For Ca2Si (Pnma), the shear strain between [100] and [010] is varied until the mean nearest-neighbour distance comes to 2.993 Å within 0.001 Å. Method: PBEsol, program: the unnamed code. The available settings are limited to 0, +1.8, +3.6 and +5.4 %.

At 0 %, 2.998 Å is obtained. Since the first run, at the outermost setting, came out too high, the search is confined to the settings on one side of it. The next run, at +3.6 %, gave 2.987 Å.

A straight line through the last two runs reaches the target at about +1.6 %. The nearest available setting, +1.8 %, gives 2.993 Å. This falls within the tolerance, so no further settings were tried.